# Which biaxial strain in the (001) plane gives the wanted density for SrTiO3 (cubic perovskite)

The task is to find the biaxial strain in the (001) plane at which the density of SrTiO3 (cubic perovskite) reaches 5.116 g/cm³, within 0.010 g/cm³. Calculations with PBEsol in Quantum ESPRESSO answer it. Only -1.6, -0.8, 0, +0.8 and +1.6 % can be used. Other settings are not available for runs.

The search starts at 0 %. The result is 5.166 g/cm³.

The value so far is too high. It is known that stretching a crystal usually lowers its density. The next setting is therefore +1.6 %. It gives 5.050 g/cm³.

A linear estimate from the last two runs points to about +0.69 %. The closest setting that can be used is +0.8 %. The result there is 5.109 g/cm³.

That is close enough to 5.116 g/cm³. No further runs are needed.